Goal: find the strain along [010] under uniaxial stress at which TiNbW2O8 (Pmmm) has a density of 7.591 g/cm³, within 0.007 g/cm³. We use PBE calculations in SIESTA 5.4.2. Values are available at 0, +1, +2 and +3 %. Other settings have no entries.

At 0 %, the first run gives 7.730 g/cm³. The current value is too high. The next setting is +2 %, because stretching a crystal usually lowers its density. The result is 7.640 g/cm³. A linear estimate from the last two runs gives about +3.1 %. We run at the nearest setting, +3 %, and get 7.592 g/cm³. The target is met within the tolerance. The search ends after three runs.